Determination of the biaxial strain in the (001) plane at which AlBN2 (Pm) attains a target band gap

The question addressed was at which biaxial strain in the (001) plane the band gap of AlBN2 (Pm) attains 2.35 eV, within 0.02 eV. It was answered by mBJ calculations performed with VASP. The geometries used were obtained from a preceding relaxation with rev-vdW-DF2. No runs can be carried out except at -1.2, 0, +1.2 and +2.4 %.

A first calculation was made at 0 %, yielding 2.49 eV. The first value lies above the target. To establish which way to proceed, a second run was carried out at +1.2 %. The result was 2.62 eV. A linear estimate from the two most recent runs gives about -1.3 %. Since -1.2 % is the nearest available setting, it was used. The result was 2.36 eV. This lies within the tolerance, and the search is ended.